At what share of S replaced by Cl does the lattice parameter a of WMoS4 (P-6m2) reach 3.1596 Å, to within 0.0002 Å? In this example we answer that question with CHGNet 0.3.0+D3(BJ) calculations in the chgnet package. Runs are possible at 0, 2.78, 6.25 and 25 %, and at no other settings in between or beyond these.

We begin at 25 %, which gives 3.1469 Å. As the first run was made at an end of the range and fell short, there is just one direction left to explore. Trying 2.78 % gives 3.1600 Å. With the target bracketed by 2.78 % and 25 %, the next setting is 6.25 %, which gives 3.1595 Å. This is within the tolerance, so we can stop. At 6.25 % we have 3.1595 Å, after three runs in total. If we interpolate between runs, the value would be exactly 3.1596 Å at roughly 5.56 %.

To sum up, the following table gathers the runs described so far, listed in the order in which they were done.

<table>
<tr><th>share replaced (%)</th><th>a (Å)</th></tr>
<tr><td>25</td><td>3.1469</td></tr>
<tr><td>2.78</td><td>3.1600</td></tr>
<tr><td>6.25</td><td>3.1595</td></tr>
</table>